### Al3BSb2As2 (Amm2): the share of Al replaced by In that gives a chosen formation energy

Goal: the share of Al replaced by In at which the formation energy of Al3BSb2As2 (Amm2) reaches -0.0624 eV/atom, within 0.0080 eV/atom. Calculations use r2SCAN in GPAW. The available settings are 0, 33.3, 66.7 and 100 %. No others can be run.

First setting 100 %. The value comes out as 0.0234 eV/atom.

Run one was at an extreme setting. The value was above the target. Only one direction is left to search. 33.3 % was tried next. Result: -0.0598 eV/atom. The value is within the tolerance. The target was -0.0624 eV/atom. Runs made: two runs.